Calculations with PBEsol in VASP are used to find the biaxial strain in the (100) plane at which the density of Al2GaAs2P (Imm2) equals 3.945 g/cm³ within 0.008 g/cm³. Runs are restricted to -3, -2, -1 and 0 %, and the search is confined to these settings.

The first run, at 0 %, gives 3.836 g/cm³. It is known that stretching a crystal usually lowers its density. Because the current value is too low, the next run used -1 % and obtained 3.889 g/cm³. By a straight line through the last two runs, the target lies at about -2.1 %. Taking the nearest setting, -2 %, the result is 3.942 g/cm³. That result is within the tolerance, and the search stops after three runs.